We ask at which strain along [0001] under uniaxial stress the band gap of Sc2AlN3 (P-3m1) reaches 1.525 eV, within 0.009 eV. We answer this with HSE06 calculations in VASP 6.6.1. The geometries come from an earlier relaxation with PBE. Calculations are available only at -1.2, 0, +1.2 and +2.4 %.

Our first run uses +2.4 % and returns 1.584 eV. The first run used a setting at one end of the range and gave a value that is too high. Only settings on one side remain. The next run therefore uses 0 %, which gives 1.474 eV.

We draw a straight line through the last two results. It reaches the target at about +1.1 %. At +1.2 %, the nearest option, we obtain 1.530 eV. The target, 1.525 eV, is thus met within the tolerance. In total the search took three runs.